We want to find the biaxial strain in the (001) plane at which TiSiO4 (Cmmm) has a strain normal to the plane of -0.553 %, to within 0.100 %. The calculations use PBE in CP2K 2026.2. In this set of calculations, runs are possible at -2, -1, +1 and +2 % and nowhere in between.

The first run, at -1 %, gives 0.597 %. So far the result is too high. We know that a crystal that is stretched in a plane usually gets thinner across it. That points us to +1 %, and this run gives -0.546 %. This lands close enough to -0.553 %, and we stop.